**Candidate search for a specified mean nearest-neighbour distance among crystals that contain cobalt**

Among 12 crystals that contain cobalt, a crystal with a mean nearest-neighbour distance of 2.395 Å, within 0.010 Å, was sought. Candidates were calculated one after another using MACE-MPA-0 in MACE 0.3.16. The candidates and their known mean atomic mass were as follows.

```
candidate       structure  mean atomic mass (u)
V2Co         antifluorite                    54
Co4Rh                Immm                    68
CoPdSn4            P4/mmm                   107
VCo4Si10           I4/mmm                    38
Fe3CoNi4Pd4          Pmm2                    74
Co2NiCu3            P-3m1                    61
HfCoSiGe               Pm                    85
HfCo3Si4               Pm                    58
Mg2Fe3Co3C2         P-4m2                    42
Co7SiGe              P3m1                    57
CoNi3Si2           P2_1/m                    49
Co2CuRu             P-6m2                    71
```

In earlier results for crystals that contain cobalt, a larger mean nearest-neighbour distance was mostly found where the mean atomic mass was higher. This trend guided the search.

For the first candidate, VCo4Si10, the calculated mean nearest-neighbour distance was 2.331 Å. Being too low, the value called for a crystal with a higher mean atomic mass. Mg2Fe3Co3C2, at 42 u, was chosen and gave 2.055 Å. With Mg2Fe3Co3C2, the value went the wrong way despite the rule of thumb, so mean atomic mass was not the only factor. The search was continued. To bring the value up toward the target, HfCoSiGe was taken next for its higher mean atomic mass of 85 u. The result was 2.401 Å. The tolerance was met with this crystal, and the search ended.